For IrO2 (rutile), we search for the biaxial strain in the (001) plane that gives a mean nearest-neighbour distance of 1.9138 Å, within 0.0010 Å, using LDA as implemented in SIESTA. We compute this quantity only at -2.25, -1.5, -0.75 and 0 %.

We start at 0 % and obtain 1.9320 Å. So far the value is too high. The known trend that stretching a crystal usually moves its atoms apart points toward -1.5 %, and the run there produces 1.9141 Å. This result lies within the tolerance, and the search ends.